## Candidates among crystals of four elements for a chosen effective electron mass

This entry records a search among 10 crystals of four elements for one with an effective electron mass of 1.4 mₑ, within 0.1 mₑ. Candidates are calculated one after another with r2SCAN, using the unnamed code.

Earlier calculations give the following band gap for the candidates:

```
candidate,band gap (eV)
Zr4TiSn3O16 (Pmm2),2.4
BaSrTi2O6 (R3m),2.6
Na2BiSbO4 (C2),1.5
Na3LiC2O6 (P-6m2),3.9
Li6SiSn2F18 (P3),6.6
ZnSiSbAs (I2_12_12_1),0.7
SrZrAl2O6 (R32),4.0
Pb4TeSO10 (Cm),2.1
Si2GeSn3N8 (Cm),1.6
ZnBeTeSe (Ima2),2.0
```

For crystals of four elements, previous results suggest that the effective electron mass is mostly larger when the band gap is larger, and the candidates are chosen with this in mind.

Zr4TiSn3O16 is tried first and gives 0.8 mₑ.

As the result is too low, the search moves to a larger band gap, choosing SrZrAl2O6 (4.0 eV). This gives 1.4 mₑ.

That matches the target of 1.4 mₑ, and the search stops after two runs.